**Finding a crystal with a chosen band gap among crystals that contain indium**

There are 10 crystals that contain indium to choose from. We want one whose band gap is 0.486 eV, within 0.100 eV, and we calculate one candidate at a time with PBE+D3 in Quantum ESPRESSO. These results rest on structures relaxed with PBEsol, which is another method than the one used here.

The mean atomic mass is already known for every candidate. It is listed below.

| candidate | structure | mean atomic mass (u) |
|---|---|---|
| LaInO3 | R-3c | 60 |
| LiInTe2 | R-3m | 94 |
| InAgSn | Amm2 | 114 |
| InAs | zinc blende | 95 |
| Al2Ga2InSb5 | Imm2 | 92 |
| La2GaInO6 | R-3 | 56 |
| InH2F | P4/mmm | 34 |
| In2S3 | R-3c | 65 |
| AlGaIn2N4 | Cm | 48 |
| AlInAsP | P3m1 | 62 |

Among crystals that contain indium, a higher mean atomic mass has mostly gone with a smaller band gap in earlier results. This helps us decide which candidate to try.

We start the search with AlInAsP and obtain 0.840 eV.

We are above the target, so the next crystal should have a higher mean atomic mass. In2S3 fits, with 65 u, and gives 0.535 eV.

That value is near enough to the target, and we stop here with this crystal.